PBE calculations in SIESTA 5.4.2, done one candidate at a time, are used to find which of 13 crystals that contain carbon has a density within 0.4 g/cm³ of 6.0 g/cm³. The mean atomic mass of each candidate is already known and is listed below.

| candidate | structure | mean atomic mass (u) |
|---|---|---|
| TiSnC2 | R-3m | 47.65 |
| MoC | rock salt | 53.98 |
| HfNbC2 | P4/mmm | 73.85 |
| V4C | Pm-3m | 43.16 |
| Mo2C | Pbcn | 67.97 |
| VSiSnC | P3m1 | 52.44 |
| W2SiC | Pmm2 | 101.94 |
| NaLiC2 | Imm2 | 13.49 |
| BC2N | Pmm2 | 12.21 |
| Fe3NiC4 | Cm | 34.28 |
| HfSiC2 | P3m1 | 57.65 |
| ZrSiC2 | P3m1 | 35.83 |
| HfTaC2 | P4/mmm | 95.87 |

For crystals that contain carbon, earlier results suggest that the density is mostly higher where the mean atomic mass is higher. We use this as a guide.

The first candidate is ZrSiC2, and its density comes out as 4.4 g/cm³.

The result is too low. Going to a higher mean atomic mass leads us to TiSnC2 (mean atomic mass 47.65 u), with a result of 6.5 g/cm³.

We next take V4C, whose mean atomic mass of 43.16 u is closest to the linear estimate of 44.84 u from the last two results. It gives 5.7 g/cm³.

This crystal meets the target within the tolerance, and no further candidates need to be checked.